# Choosing the biaxial strain in the (001) plane for a set density in Al3Ga2Sb5 (Cm)

Wanted is the biaxial strain in the (001) plane at which the density of Al3Ga2Sb5 (Cm) comes to 4.74 g/cm³, give or take 0.01 g/cm³. The answer comes from calculations with PET-OMat-S in UPET. The available settings are limited to -4.5, -3, -1.5 and 0 %.

The search begins at 0 %, which gives 4.57 g/cm³. So far the value is too low. It is known that stretching a crystal usually lowers its density. This points to -1.5 % as the next setting. The result is 4.65 g/cm³. A linear estimate from the last two runs puts the target at about -3.2 %. The closest setting on offer is -3 %. It gives 4.74 g/cm³. This meets the target of 4.74 g/cm³. The search took three runs.